## Which strain along [1-100] under uniaxial stress gives SiC (R3m) the wanted mean nearest-neighbour distance

This search looks for the strain along [1-100] under uniaxial stress that gives SiC (R3m) a mean nearest-neighbour distance of 1.8809 Å, within 0.0008 Å. Each run is a calculation with Tersoff in LAMMPS. Runs were possible at a fixed set of values, namely -1.5, -0.75, 0, +0.75 and +1.5 %.

A first run at 0 % returns 1.8876 Å.

A known effect guides the next step: stretching a crystal usually moves its atoms apart. The value so far is too high. So the search moves to -1.5 %. That run gives 1.8743 Å.

The last two runs define a straight line. It hits the target at roughly -0.76 %. At -0.75 %, the nearest setting, the value is 1.8809 Å.

That counts as a match for 1.8809 Å. The search stops after three runs.